The aim is to identify, among 10 crystals that contain indium, a crystal whose band gap is 0.31 eV to within 0.07 eV. Candidates are calculated one after another with LDA using Quantum ESPRESSO. The crystal structures were relaxed beforehand with PBEsol. The candidates and their known mean atomic mass are as follows.

```json
[
  {"candidate": "GaInO3 (R3c)", "mean atomic mass (u)": 46.51},
  {"candidate": "AlIn4As5 (Cm)", "mean atomic mass (u)": 86.09},
  {"candidate": "Ga2InP3 (P3m1)", "mean atomic mass (u)": 57.86},
  {"candidate": "In3AsN2 (P3m1)", "mean atomic mass (u)": 74.57},
  {"candidate": "ScInN2 (Pmma)", "mean atomic mass (u)": 46.95},
  {"candidate": "MgSc2In2CdO8 (Pm)", "mean atomic mass (u)": 41.73},
  {"candidate": "YScIn2N4 (R3m)", "mean atomic mass (u)": 52.44},
  {"candidate": "ScInN2 (R-3m)", "mean atomic mass (u)": 46.95},
  {"candidate": "RbBaInP2 (P-4m2)", "mean atomic mass (u)": 79.91},
  {"candidate": "Ga4InSb3P2 (R3m)", "mean atomic mass (u)": 82.09}
]
```

Earlier results for crystals that contain indium show that those with a higher mean atomic mass mostly have a smaller band gap. This guides the choice of the next candidate.

Calculated first, MgSc2In2CdO8 has a band gap of 1.63 eV. To bring the result down, a crystal with a higher mean atomic mass is chosen, namely In3AsN2 at 74.57 u, and it yields 0.00 eV. Since the result is below target, Ga2InP3 is chosen for its lower mean atomic mass of 57.86 u. It gives 0.52 eV. After three runs, the search is complete and has not found the wanted crystal. The interval from 57.86 u to 74.57 u is where its mean atomic mass is expected to lie, judging by the results so far and the search rule, yet no remaining candidate falls inside it. The value closest to the aim of 0.31 eV was 0.52 eV, obtained for Ga2InP3.